# Searching crystals that contain bromine for a target effective hole mass

Which of these 13 crystals that contain bromine has an effective hole mass of 0.8 mₑ, give or take 0.1 mₑ? We go through them one by one, computing the effective hole mass with PBEsol in VASP. The earlier calculations give us the band gap of every candidate, as the table shows:

| candidate | band gap (eV) |
|---|---|
| KLiBr2 (P4/mmm) | 3.9 |
| K4Br3Cl (Pm-3m) | 4.5 |
| KBr (rock salt) | 4.3 |
| TiZnBr6 (R-3) | 1.0 |
| NaAsBrN (R3m) | 1.1 |
| CsSnBr3 (Pnma) | 2.3 |
| Cu4IBr3 (P-43m) | 0.6 |
| Rb2Ge2Br3Cl3 (P-4m2) | 0.3 |
| Cs3I2Br (Cmmm) | 3.8 |
| Ba2BrClF2 (P4mm) | 4.9 |
| LiAgBrCl (P3m1) | 2.1 |
| Rb2Pb2IBr2Cl3 (Pmm2) | 1.6 |
| Cs2SnPbI5Br (Pmmm) | 0.6 |

For crystals that contain bromine, earlier results show that the band gap and the effective hole mass mostly rise together, with a larger band gap going along with a larger effective hole mass, and that guides the search.

Our first pick is Rb2Pb2IBr2Cl3. It comes out at 0.2 mₑ.

The value is too low. The next choice is therefore Cs3I2Br, which has a larger band gap of 3.8 eV, and its result is 0.9 mₑ.

So the search stops here, since this crystal is the one we were after, found after two runs.